Target electron affinity of WMoSe4 (single layer): scan over strain along a shortest lattice vector under uniaxial stress

We searched for the strain along a shortest lattice vector under uniaxial stress that brought the electron affinity of WMoSe4 (single layer) to 3.758 eV, within 0.008 eV, using PBEsol calculations in GPAW. Calculations were possible only at 0, +0.8, +1.6 and +2.4 %, so the search was restricted to these settings.

We started at 0 %, which gave 3.712 eV. The opening run sat at one end of the range of settings, and its result was too low. That left settings on one side only, and the run at +0.8 % that followed gave 3.740 eV. A linear estimate from the last two runs put the target at about +1.31 %, so we ran at +1.6 %, the closest setting available. It gave 3.778 eV. Both +0.8 % and +1.6 % were run, and their results bracketed 3.758 eV without either falling inside the tolerance. The nearer one was +0.8 %, which gave 3.740 eV. Joining the two results by a straight line suggested that the target would be met at about +1.18 %.

Below, the runs are listed in the order they were made.

| strain (%) | electron affinity (eV) |
|---|---|
| 0 | 3.712 |
| 0.8 | 3.740 |
| 1.6 | 3.778 |